Using UPET and PET-OMat-S, the transverse speed of sound of 10 crystals of space group Cm is calculated one candidate at a time until a value of 4.7 km/s within 0.1 km/s is found.

The mean nearest-neighbour distance of each candidate is known from earlier calculations and is listed below.

| candidate | mean nearest-neighbour distance (Å) |
|---|---|
| Hf2SiC3 | 1.875 |
| In4AuSb5 | 2.799 |
| Al3GaIn2Sb2As4 | 2.548 |
| InAgSn | 3.100 |
| Y2Sc3AlN6 | 2.171 |
| YSc4B2N7 | 1.874 |
| Cu4AgRh | 2.577 |
| ZrTi6C2N5 | 2.112 |
| Nb3Te5Se | 2.727 |
| Al3Ga2Sb2As3 | 2.524 |

Earlier results for crystals of space group Cm show that those with a larger mean nearest-neighbour distance mostly have a lower transverse speed of sound. For crystals of space group Cm, this is used to guide the choice.

For InAgSn, the first candidate, a transverse speed of sound of 0.9 km/s is obtained. A smaller mean nearest-neighbour distance is sought because the last value is too low. The candidate ZrTi6C2N5 (2.112 Å) is taken and gives 5.5 km/s. By linear estimate, the target corresponds to a mean nearest-neighbour distance of about 2.284 Å. The next candidate is therefore Y2Sc3AlN6, whose mean nearest-neighbour distance is 2.171 Å. It gives 4.8 km/s. The crystal sought is thereby found, and no further candidates are examined.